### Target density of states near the Fermi level: a search among films that contain ruthenium

The task is to find a crystal with a density of states near the Fermi level of 0.61 states/eV per atom, within 0.02 states/eV per atom, among 11 films that contain ruthenium. Calculations run one by one with r2SCAN in the unnamed code.

The following table gives the mean nearest-neighbour distance of each candidate. All values come from earlier calculations.

| candidate | crystal structure | film | mean nearest-neighbour distance (Å) |
|---|---|---|---|
| RuW2Mo4(001) | – | 10 Å, Ru at the surface | 2.6118 |
| Al4CuRu(100) | I422 | 11.9 Å | 2.4792 |
| Al3CoRu2(100) | Cmmm | 6.2 Å | 2.5121 |
| Al2NiRu(110) | P4/mmm | 8.4 Å | 2.4800 |
| FeRu4(10-10) | – | 12 Å, Fe at the surface | 2.6002 |
| RuO3(11-20) | P6_322 | 7.1 Å | 1.7853 |
| RuWN(100) | P4/nmm | 7.0 Å | 2.1788 |
| BaRu2O6(11-20) | P-31m | 10.6 Å | 1.9521 |
| RuSi(110) | CsCl type | 10.2 Å | 2.4735 |
| RuMo(11-20) | WC type | 6.8 Å | 2.5825 |
| RuW2Mo(001) | – | 9 Å, Ru at the surface | 2.6119 |

Earlier results for films that contain ruthenium show a trend. Those with a larger mean nearest-neighbour distance mostly have a higher density of states near the Fermi level. This guides the choice of the next candidate.

The search starts with FeRu4(10-10), which gives 0.93 states/eV per atom. The value is too high, so the search moves to a smaller mean nearest-neighbour distance. RuWN(100) has 2.1788 Å, and its result is 0.62 states/eV per atom. This crystal fits. The search is complete after two runs.